**Adjustment of biaxial strain in the (100) plane to reach the required Fermi velocity of TaMo (Cmmm)**

Target: a Fermi velocity of 6.36 ×10⁵ m/s for TaMo (Cmmm), tolerance 0.01 ×10⁵ m/s. Variable: biaxial strain in the (100) plane. Calculations: LDA in Quantum ESPRESSO. Structural relaxation was done separately, with PBE, prior to these calculations. Only the settings 0, +0.75, +1.5 and +2.25 % can be run.

Starting at 0 %, the calculation gives 6.57 ×10⁵ m/s. First run at an extreme setting: value too high. Remaining settings are all on one side. Next run: +0.75 %, result 6.55 ×10⁵ m/s.

The last step went in the right direction but not far enough. The next run is at +1.5 %, further on. It gives 6.46 ×10⁵ m/s. From a straight line through the two latest results, the target falls at roughly +2.33 %. The closest available setting is +2.25 %. It yields 6.36 ×10⁵ m/s. The result meets the target of 6.36 ×10⁵ m/s within tolerance. The search ends after four runs.